The aim is to find the biaxial strain in the (100) plane at which K2Hg3Ge2S8 (C2) has a strain normal to the plane of −1.116 %, within 0.100 %. The strain normal to the plane is calculated with PBEsol in GPAW. The available settings are limited to -1, -0.5, +0.5 and +1 %.

A first calculation at +0.5 % gives −0.600 %.

It is known that a crystal that is stretched in a plane usually gets thinner across it. With the value so far too high, the search moves to +1 %, which yields −1.137 %.

This meets the target of −1.116 % within the tolerance, and no further runs are needed.